Among 14 films that contain germanium, the task is to find one with an ionisation energy of 6.903 eV, within 0.100 eV. Candidates were run with HSEsol in VASP, one by one. The geometries used here come from an earlier relaxation with PBEsol, not with the method that produced the tabulated values. Previous calculations already provide the band gap for all candidates. They are collected in the table.

```
candidate            crystal structure                    film  band gap (eV)
Ge5Te2Se2S(010)                     Cm                   4.0 Å          1.940
Si3GeSn2(100)                    I-4m2         8.3 Å, H-capped          1.489
Ge15P2N18(0001)                      –   8 Å, P at the surface          2.098
Ge2BiSbTe5(010)                     Cm                  12.1 Å          0.981
GeTe(11-20)                        R3m                   4.2 Å          0.810
SiGeSn2(11-20)                     R3m         4.3 Å, H-capped          2.370
Cd2Ge2BiAs3(110)                     –  8 Å, Bi at the surface          0.848
Ge15As2N18(0001)                     –  8 Å, As at the surface          2.002
Ge3N4(0001)                          –   8 Å, N at the surface          1.936
HfGeO4(001)                       P2/c                   4.9 Å          4.284
MgGeO3(0001)                       R-3                   9.2 Å          5.513
SiGeN2O(010)                        Cm                   4.5 Å          2.011
Ca2ZrGeB2P2(100)                     –  8 Å, Zr at the surface          0.445
Cd3Hg2Ge5N10(11-20)                  –  8 Å, Hg at the surface          0.922
```

Within films that contain germanium, the band gap and the ionisation energy have mostly risen together in earlier results: a larger band gap, a higher ionisation energy. That helps decide where to look.

1. A first calculation for Ge2BiSbTe5(010) yields an ionisation energy of 4.989 eV.
2. That is too low, so a crystal with a larger band gap comes next: HfGeO4(001), with a band gap of 4.284 eV. It gives 6.950 eV.

HfGeO4(001) meets the target with 6.950 eV, after two runs.